Here it is shown how one of 11 films that contain silver can be found with a work function within 0.03 eV of 4.19 eV. Each calculation is made with PBE in VASP and covers a single candidate. For each candidate, the mean nearest-neighbour distance has been calculated before. The values are as follows.

```
candidate	crystal structure	film	mean nearest-neighbour distance (Å)
Cu5Ag2(0001)	–	15 Å, Ag at the surface	2.563
TiAgPd2(100)	Pmmn	4.6 Å	2.534
AgO(001)	P2_1/c	10.7 Å	2.057
Al2CoAg(110)	P4/mmm	4.1 Å	2.535
Cu3Ag3Au2(0001)	–	10 Å, Cu at the surface	2.708
NbAg(110)	–	9 Å, Ag at the surface	2.803
Ag3Au(0001)	–	7 Å, Ag at the surface	2.921
Fe2Ag3(001)	–	10 Å, Fe at the surface	2.775
AgBiAsI(11-20)	P3m1	6.4 Å	2.749
In3NiAg(11-20)	P3m1	7.0 Å	2.719
In2Cd3Ag3(111)	–	10 Å, Cd at the surface	2.986
```

Earlier results for films that contain silver show that those with a larger mean nearest-neighbour distance mostly have a smaller work function. This is used to guide the choice of the next candidate.

The search is started with AgO(001). Its work function comes out as 5.86 eV. The value is too high. The next candidate is therefore NbAg(110), whose mean nearest-neighbour distance of 2.803 Å is larger, and 4.17 eV is found for it. Since the result is close enough to the target, 4.19 eV, this crystal is taken as the answer.